## Setting the volume per atom of Cu (hcp): a search over strain along [0001] under uniaxial stress

Search over strain along [0001] under uniaxial stress for Cu (hcp). Goal: volume per atom 11.74 Å³ ± 0.01 Å³. Each run uses EAM in LAMMPS 22 Jul 2025. The available settings are limited to -1.6, -0.8, 0, +0.8 and +1.6 %.

Starting at +0.8 %, the calculation gives 11.83 Å³. The result so far is too high, and stretching a crystal usually gives it more volume. This points to -0.8 %, which gives 11.73 Å³. The target was 11.74 Å³. This result is within tolerance, and the search stops here. By interpolation, the value 11.74 Å³ is reached at about -0.640 %.